At which strain along [001] under uniaxial stress does the volume per atom of Ba2ZrNbO6 (P4/mmm) come to 14.192 Å³ within 0.020 Å³? This was determined from a series of PET-MAD-S 1.6 calculations performed with UPET 0.3.1. Runs are available at -4.5, -3, -1.5 and 0 % and at no other settings.

The first run, at 0 %, gives 14.321 Å³.
The current value is too high. As stretching a crystal usually gives it more volume, the appropriate next setting is -3 %, and this yields 14.078 Å³.
The last two values, joined by a straight line, point to about -1.6 %. Since -1.5 % is the closest available setting, it was used next and gives 14.199 Å³.
This meets the target of 14.192 Å³: at -1.5 %, the value is 14.199 Å³. In total, three runs were required.